**Mean nearest-neighbour distance of LuSiO (R-3m) as a function of shear strain between [11-20] and [1-100]**

Question: at which shear strain between [11-20] and [1-100] does the mean nearest-neighbour distance of LuSiO (R-3m) reach 2.2735 Å, within 0.0004 Å? We answer this with SevenNet-l3i5 calculations in SevenNet 0.13.0. Runs can be done at 0, +1.12, +2.25 and +3.38 % and nowhere else. Any answer has to come from one of these settings.

Starting point: 0 %. This gives 2.2791 Å. The opening run used one end of the settings. Its value is above what we want. Only the settings on one side can help now. With +1.12 %, the result is 2.2764 Å.

Drawing a straight line through the last two results gives about +2.3 %. The next run is at +2.25 %, the nearest option. The result is 2.2736 Å. That is close enough to 2.2735 Å. We stop after three runs.